Which of 8 crystals that contain yttrium has an effective electron mass of 0.44 mₑ, within 0.04 mₑ? To answer this, the effective electron mass is calculated for one candidate at a time with PBE in SIESTA. The calculations start from structures previously relaxed with r2SCAN.

Earlier calculations give the minimum direct gap of each candidate, as listed below.

\begin{tabular}{lrr}
\hline
candidate & structure & minimum direct gap (eV) \\
\hline
La3YO6 & Cm & 3.968 \\
YNbO4 & Cmmm & 2.356 \\
Y2HfTiO7 & Cm & 2.777 \\
YScIn2N4 & P4mm & 0.630 \\
LaYO3 & P3m1 & 4.428 \\
YGa2BN4 & P3m1 & 1.797 \\
KYHf2O6 & P4/mmm & 3.386 \\
LuYSi2O7 & C2 & 4.859 \\
\hline
\end{tabular}

Among crystals that contain yttrium, a larger minimum direct gap has mostly gone with a larger effective electron mass in earlier results. The choice of candidate follows this. The search starts with La3YO6, whose effective electron mass is found to be 1.32 mₑ. Since the result exceeds the target, the next candidate is YGa2BN4, with a smaller minimum direct gap of 1.797 eV. Its result is 0.22 mₑ. Joining the last two results by a straight line gives a minimum direct gap of roughly 2.231 eV for the target. With a minimum direct gap of 2.356 eV, YNbO4 is the closest of those left, and its result is 0.82 mₑ. The search ended without a match. Based on the results gathered and the rule that guided the search, the wanted crystal was expected to have a minimum direct gap between 1.797 eV and 2.356 eV, yet none of the untried candidates fell within that range. The closest result was that of YGa2BN4, at 0.22 mₑ.